## Picking one of the crystals that contain molybdenum by its volume per atom

We want to find, among 13 crystals that contain molybdenum, one with a volume per atom of 24.3 Å³, give or take 0.5 Å³. I calculate the volume per atom with r2SCAN+rVV10 in the unnamed plane-wave code for one candidate after the other. The mean atomic mass of each candidate is already known and is listed below.

```json
[
  {"candidate": "WMo3Te5S3", "structure": "Cm", "mean atomic mass (u)": 100.49},
  {"candidate": "ReMoO6", "structure": "P42_12", "mean atomic mass (u)": 47.27},
  {"candidate": "W2Mo2TeSe7", "structure": "Cm", "mean atomic mass (u)": 103.33},
  {"candidate": "NbMoS4", "structure": "P-6m2", "mean atomic mass (u)": 52.85},
  {"candidate": "Mo2Te3Se", "structure": "P3m1", "mean atomic mass (u)": 108.95},
  {"candidate": "WMoSe4", "structure": "Pmma", "mean atomic mass (u)": 99.28},
  {"candidate": "WMoSe6", "structure": "Amm2", "mean atomic mass (u)": 94.20},
  {"candidate": "Pt4Mo", "structure": "I4/m", "mean atomic mass (u)": 175.25},
  {"candidate": "ZnMoO4", "structure": "P2/c", "mean atomic mass (u)": 37.55},
  {"candidate": "W3MoTe8", "structure": "P-6m2", "mean atomic mass (u)": 139.02},
  {"candidate": "Ti3Rh2Mo", "structure": "P4/mmm", "mean atomic mass (u)": 74.23},
  {"candidate": "WMoSe4", "structure": "P-6m2", "mean atomic mass (u)": 99.28},
  {"candidate": "Cr2WMoSi8", "structure": "P-1", "mean atomic mass (u)": 50.71}
]
```

Earlier results for crystals that contain molybdenum show that those with a higher mean atomic mass mostly have a larger volume per atom, so I used that to guide the choice.

I started with Ti3Rh2Mo, which gave 14.9 Å³. That is too low, so the next candidate has a higher mean atomic mass: W3MoTe8, with 139.02 u. It gave 25.7 Å³. The value is too high, so the next choice was Mo2Te3Se, whose mean atomic mass is lower at 108.95 u. It came out at 24.3 Å³. Since that is close enough to 24.3 Å³, this crystal is the one the search was meant to find, and the search ends after three runs.